Here we search 11 films that contain tellurium for an ionisation energy of 5.454 eV, allowing 0.030 eV either way. Every calculation is an RPBE run in GPAW, made for one candidate before moving on. It should be borne in mind that the atomic positions and cell shapes come from a prior relaxation with PBEsol. Earlier calculations have provided the band gap for every candidate. These are collected in the following table.

```
candidate          crystal structure    film  band gap (eV)
GaInTe5(100)                     I-4  15.9 Å          0.981
ZnCdTe2(11-20)                   R3m   4.4 Å          2.483
Zn3Te2Se(11-20)                 P3m1   6.3 Å          1.809
Zn4TeS3(11-20)                  P3m1   3.9 Å          3.302
Ga2Te3(11-20)                   R-3m   4.1 Å          1.129
ZnTe(110)                zinc blende   4.3 Å          2.561
Cd4HgTe5(100)                    I-4  20.5 Å          0.729
Zn6TeSe3S2(100)                   C2   6.0 Å          1.846
Sn2PbTe2Se(11-20)               P3m1   8.8 Å          0.671
ZnCd2Te3(110)                 Cmc2_1   4.4 Å          2.750
MgTe3(100)                   P-42_1m   3.9 Å          1.017
```

Earlier results for films that contain tellurium show that those with a larger band gap mostly have a higher ionisation energy. We use this to guide the choice.

The search opens with Cd4HgTe5(100), which gives 4.874 eV.

The target has not been reached, and so the next choice is Zn6TeSe3S2(100), with a larger band gap (1.846 eV). This gives 5.315 eV.

From a linear estimate, a band gap of about 2.198 eV should hit the target. Of the remaining crystals, ZnCdTe2(11-20) is closest at 2.483 eV, and its result is 5.216 eV.

Contrary to the rule of thumb, ZnCdTe2(11-20) takes us further from the target. Clearly the band gap does not settle the matter alone, and we continue. Since the value is too low, we choose Zn4TeS3(11-20), with a larger band gap of 3.302 eV, and obtain 5.809 eV.

Drawing a straight line through the two most recent results, we expect the target near a band gap of 2.812 eV. The closest remaining candidate is ZnCd2Te3(110), at 2.750 eV, which yields 5.447 eV.

This is the crystal we were looking for, so the search ends here.